The task: find, among 11 films with (010) faces, one with an ionisation energy of 7.308 eV, to within 0.100 eV. Each candidate is calculated separately with PBE0@PBE in GPAW. The crystal structures were relaxed beforehand with PBEsol.

Each candidate's band gap has been calculated before. The values are listed below.

| candidate | crystal structure | film | band gap (eV) |
|---|---|---|---|
| HfSiO4(010) | Cmmm | 9.8 Å | 3.7 |
| LaTaO4(010) | C2/c | 17.1 Å | 6.5 |
| LaSbO4(010) | Pbcn | 12.9 Å | 5.2 |
| Ga3AsP2(010) | Cm | 5.8 Å | 1.6 |
| CsGaSe3(010) | P2_1/c | 19.2 Å | 3.5 |
| Al4AsP3(010) | Cm | 9.8 Å | 2.2 |
| Mg2ZnHg2Te5(010) | Cm | 4.5 Å | 3.4 |
| MgSnO2(010) | P2_1/m | 7.0 Å | 3.5 |
| ZrO2(010) | Pnma | 5.1 Å | 6.0 |
| Zn2Cd2TeSe3(010) | Cm | 4.2 Å | 4.0 |
| Zn2SeS(010) | Cm | 9.7 Å | 4.1 |

Among films with (010) faces, earlier results link band gap and ionisation energy: those with a larger band gap mostly have a higher ionisation energy. This helps us pick. The search begins with Al4AsP3(010), which gives 6.413 eV. Since the result is too low, we choose a crystal with a larger band gap. This is CsGaSe3(010), at 3.5 eV. Its result is 5.327 eV. This is further from the target, not closer. So band gap does not explain everything. The search continues after CsGaSe3(010). Since the result is too low, we choose a crystal with a larger band gap. This is LaTaO4(010), at 6.5 eV. Its result is 8.486 eV. A straight line through the last two results reaches the target at a band gap near 5.4 eV. The closest candidate still left is LaSbO4(010) (5.2 eV), which gives 6.894 eV. A straight line through the last two results puts the target at a band gap of about 5.5 eV. Of the remaining candidates, ZrO2(010) comes nearest (6.0 eV). It gives 7.312 eV. So the search ends with this crystal, close enough to 7.308 eV.